At what biaxial strain in the (0001) plane does the maximum zone-centre phonon frequency without LO shift of SnSe2 (CdI2 type) come to 245.0 cm⁻¹, within 0.9 cm⁻¹? Calculations with LDA in CP2K 2026.2 answer this. The runs are restricted to -1, 0, +1 and +2 %.

Run one, at +2 %, gives 232.9 cm⁻¹.
Since the result at the extreme setting was already too low, the search continues on the one remaining side with 0 %, which gives 244.8 cm⁻¹.
The result matches the target of 245.0 cm⁻¹ within the tolerance, so the search ends after two runs.